### Screening crystals of four elements by effective hole mass

Which of 13 crystals of four elements has an effective hole mass of 0.9 mₑ, within 0.1 mₑ? We answer this by calculating the effective hole mass with PBE in Quantum ESPRESSO, one candidate after the other. Earlier calculations give the band gap of each candidate, listed in the table below.

```
candidate    structure  band gap (eV)
AlGaBSb3        C222_1          0.509
Al2GaIn2N5         R3m          0.765
V4Co4Si3Sn       P-43m          0.515
Ga2InAsP2        I-4m2          0.525
Al5In2As5P2        R3m          0.743
NaLaHf2O6        I-42m          4.063
CaLi2Si2O6         R-3          3.225
Na3PSe2S2         Fmm2          1.598
ZrTiPb2O6           Cm          2.866
SiGe3Pb4C8       I-4m2          0.476
SrZrAl2O6       P4/mmm          1.737
NaSiGeN3            Cm          2.906
ZnCd4HgS6           Cm          0.755
```

Among crystals of four elements, a larger band gap has mostly gone with a larger effective hole mass in earlier results, and the search uses this to choose the next candidate.

The first candidate is Ga2InAsP2, and its effective hole mass comes out as 0.1 mₑ. That is too low, so the next candidate has a larger band gap: SrZrAl2O6, with 1.737 eV. It gives 0.8 mₑ. SrZrAl2O6 meets the target with 0.8 mₑ, after two runs.